Here the goal is a change in volume per atom of -1.7 % for ScAg4 (I4/m), within 0.2 %, and the setting to vary is pressure. All runs use PBEsol in SIESTA. The available runs are at 2, 4, 6 and 8 GPa, and computing at any other setting was not possible.

The first run, at 4 GPa, gives -3.1 %.

That is too low, and one run doesn't show which way to go, so the second run is at 6 GPa. It gives -4.4 %.

From a linear estimate through the last two runs, the target should be near 1.8 GPa. The closest available setting, 2 GPa, gives -1.6 %.

With that, the target is met within tolerance and no further runs are needed.